We want to find the strain along [1-100] under uniaxial stress at which HfMoN2 (P-6m2) has a transverse strain of 0.696 %, give or take 0.060 %. To find it, we run PET-OMat-S calculations in UPET. The available settings are limited to -1.6, -0.8, +0.8 and +1.6 %.

The first calculation is done at -0.8 %. It comes out at 0.346 %. Our current value is too low, and a crystal that is stretched in one direction usually shrinks across it. The search therefore moves to -1.6 %, which gives 0.658 %. That is within the tolerance, so the search ends here.